This section determines the thickness of a film with (111) faces for which Mo (bcc) attains a mean nearest-neighbour distance of 2.506 Å, to within 0.006 Å, using spline MEAM calculations in LAMMPS 22 Jul 2025. For this question, the available settings are 3.6, 4.5, 5.4 and 6.3 Å. Runs at any setting in between cannot be made.

The initial run is made at 5.4 Å and gives 2.536 Å. The value lies above the target. Since one run alone does not indicate the direction to take, a second calculation is done at 6.3 Å, which gives 2.600 Å. The change was in the wrong direction. Reversing it, a calculation at 4.5 Å gives 2.509 Å. This is within the tolerance, and the search ends here after three runs.